**Finding the right biaxial strain in the (001) plane for a chosen mean nearest-neighbour distance in TiTaO4 (P-42_1m)**

The question here is which biaxial strain in the (001) plane brings the mean nearest-neighbour distance of TiTaO4 (P-42_1m) to 1.9653 Å, within 0.0010 Å. We answer it with AM05 calculations in VASP. Only -2.25, -1.5, -0.75 and 0 % are available as settings for the runs.

The search opens at 0 %, with a result of 1.9853 Å. The value so far is too high. Since stretching a crystal usually moves its atoms apart, the next setting to try is −1.5 %, which gives 1.9717 Å. A linear estimate from the last two runs points to about −2.21 %. The nearest setting we can use is −2.25 %, and it gives 1.9650 Å. This is close enough to the target of 1.9653 Å, and the search stops.